We look for a crystal among 11 films that contain germanium whose electron affinity is 3.1 eV, to within 0.1 eV. Each candidate is calculated in turn with PBEsol, using GPAW 26.7.0. For each candidate, the band gap is already known from previous calculations. The values are:

<table>
<tr><th>candidate</th><th>crystal structure</th><th>film</th><th>band gap (eV)</th></tr>
<tr><td>GeSnTeS(11-20)</td><td>R3m</td><td>4.1 Å</td><td>1.0</td></tr>
<tr><td>SiGe4Sn(11-20)</td><td>P3m1</td><td>4.1 Å, H-capped</td><td>1.8</td></tr>
<tr><td>Si3GeC2(100)</td><td>Imm2</td><td>9.6 Å</td><td>0.6</td></tr>
<tr><td>MgGeSe3(11-20)</td><td>R3c</td><td>9.9 Å</td><td>0.9</td></tr>
<tr><td>GeC5(11-20)</td><td>P3m1</td><td>8.3 Å</td><td>0.4</td></tr>
<tr><td>Si3Ge(11-20)</td><td>P3m1</td><td>5.8 Å, H-capped</td><td>2.1</td></tr>
<tr><td>Si2GeC(100)</td><td>Pmn2_1</td><td>8.2 Å</td><td>0.2</td></tr>
<tr><td>SiGeSn2O8(010)</td><td>Cmm2</td><td>9.6 Å</td><td>0.8</td></tr>
<tr><td>Si2Ge(11-20)</td><td>P3m1</td><td>5.8 Å, H-capped</td><td>1.4</td></tr>
<tr><td>Ge5Sn(100)</td><td>I-4m2</td><td>6.2 Å, H-capped</td><td>0.8</td></tr>
<tr><td>GeSnTeSe(010)</td><td>Cm</td><td>4.2 Å</td><td>0.6</td></tr>
</table>

Among films that contain germanium, a larger band gap has mostly gone together with a smaller electron affinity in earlier results. The search uses this as a guide.

The first candidate is MgGeSe3(11-20), and its electron affinity comes out as 4.3 eV. The result lies above the target. We therefore move to a larger band gap and calculate SiGe4Sn(11-20) (1.8 eV), which yields 3.1 eV. It matches the target of 3.1 eV within the tolerance, and the search stops after two runs.